## Ga2O3 (C2/m): the biaxial strain in the (100) plane needed for a wanted mean nearest-neighbour distance

Using GFN1-xTB in tblite, I look for the biaxial strain in the (100) plane at which Ga2O3 (C2/m) reaches a mean nearest-neighbour distance of 1.887 Å, within 0.001 Å. I can run calculations only at the following settings: -2, -1, 0, +1 and +2 %.

The first run, at 0 %, gives 1.881 Å.

So far the result is too low. Because stretching a crystal usually moves its atoms apart, the next run used +2 %. It gives 1.887 Å.

The value is close enough to 1.887 Å, so I end the search after two runs.